The question here is at which share of Ga replaced by Al the density of Ga2Pt (antifluorite) reaches 8.701 g/cm³, within 0.100 g/cm³. I answered it with PBEsol calculations in the unnamed code. I could run the calculations only at the following settings: 0, 12.5, 50, 75 and 100 %.

The first run, at 100 %, gave 8.079 g/cm³.

At the extreme setting used first, the result came out too low. This left settings on one side only, and the following run, at 50 %, gave 9.434 g/cm³.

According to a linear estimate, the target lies at about 77 %. The run at 75 %, as close to this as the settings allow, gave 8.757 g/cm³.

This falls within the tolerance, and the search was complete.